For MgO (wurtzite), the strain along [11-20] under uniaxial stress giving a minimum direct gap of 3.24 eV within 0.01 eV is sought by calculation (PBEsol, FLEUR MaX-R8.1). Settings that can be run are limited to -0.8, 0, +0.8 and +1.6 %.

The first calculation, at 0 %, yields 3.37 eV.

Too high. One run does not show which way to go, so a second run at +1.6 %: 3.25 eV. That meets the target 3.24 eV within tolerance. Search stopped after two runs.